Which of these 11 crystals of space group P4/mmm has a band gap of 4.810 eV, within 0.100 eV? I answered this with HSE06 calculations in VASP, one candidate after another. The formation energy of each candidate is known from earlier calculations:

```
candidate  formation energy (eV/atom)
ZrGe2SnO6                     -1.5289
LaYAl2O6                      -3.4448
SrCa2AsN                      -1.0699
Mg3BN3                        -0.8914
SrCa2PN                       -0.9777
SrCaGe2O6                     -2.3050
SrCa2SbN                      -1.0922
KNaNb2O6                      -2.6294
Ba2ZrHfO6                     -3.5174
Ca2MgPN                       -0.9866
NaSr2AuO4                     -1.8218
```

Among crystals of space group P4/mmm, a higher formation energy has mostly gone with a smaller band gap in earlier results, so I let that guide which candidate to try.

The first run, on Ca2MgPN, gives 0.326 eV. That is too low, so I take a crystal with a lower formation energy: Ba2ZrHfO6, with -3.5174 eV/atom. It gives 4.845 eV. This crystal meets the target within the tolerance, and I stopped after two runs.